Using TPSS in VASP, we search for the thickness of a film with (110) faces that gives AlAs (zinc blende) an electron affinity of 3.637 eV, within 0.040 eV. Only the settings 4, 8, 12.1 and 16.1 Å were available for the calculations.

The search begins at 12.1 Å, with a result of 4.338 eV. This is too high, but a single point does not show the direction, so we make a second run at 4 Å. The result is 3.641 eV. With this result inside the tolerance, we can stop the search.